At which biaxial strain in the (10-10) plane does the mean nearest-neighbour distance of MgZnO2 (R3m) reach 2.0107 Å, within 0.0010 Å? Calculations with PBE in SIESTA 5.4.2 answer this. Only the values -2, -1, 0, +1 and +2 % can be sampled in the calculations.

We start at 0 %. The result is 1.9981 Å. The value so far is too low. We know that stretching a crystal usually moves its atoms apart. The next run therefore used +2 %. It gave 2.0112 Å.

This value is close enough to the target. The search is complete after two runs. Between the runs, an interpolation puts the exact value of 2.0107 Å at about +1.92 %.